**Finding the biaxial strain in the (100) plane that gives TaPb2BiO6 (C2/m) a wanted mean nearest-neighbour distance**

For TaPb2BiO6 (C2/m), the mean nearest-neighbour distance is to be brought to 2.136 Å, within 0.001 Å, by choosing the biaxial strain in the (100) plane. Calculations with rev-vdW-DF2 in CP2K 2026.2 at different settings settle the question. Calculations are available only at -3, -2, -1 and 0 %, so the answer has to be chosen from among these settings.

The search opens with a run at 0 %, which gives 2.142 Å. As the value we have is too high, we use the fact that stretching a crystal usually moves its atoms apart to decide where to go next. This points to -2 %, for which the calculation gives 2.133 Å. A linear estimate based on the last two runs gives about -1.3 %. The nearest possible setting, -1 %, yields 2.138 Å. No available setting meets the tolerance. The settings -2 % and -1 % are neighbours and their results bracket 2.136 Å, but both miss it by too much. The best we can offer is -1 %, which gives 2.138 Å, while linear interpolation between the two places the target at roughly -1.4 %.

Each run mentioned above appears once in the table that follows, in the order it was done.

| strain (%) | mean nearest-neighbour distance (Å) |
|---|---|
| 0 | 2.142 |
| -2 | 2.133 |
| -1 | 2.138 |